At what pressure does the Debye temperature of LiI (rock salt) come to 243.8 K, within 3.0 K? To answer this, we ran calculations with PET-OMAD-S in UPET 0.3.1 at a sequence of settings. Our runs are restricted to 0, 1.5, 3 and 6 GPa, which means any answer must come from among these points.

Our starting point was 0 GPa, where the calculation gave 207.7 K. After the first run, made at an extreme of the range, came out too low, the direction of the search was fixed, and the following run at 1.5 GPa produced 227.9 K. The last two runs, joined by a straight line, point to about 2.7 GPa. At 3 GPa, the nearest setting we could use, the calculation gave 243.4 K. Since this is within the tolerance, the search was complete.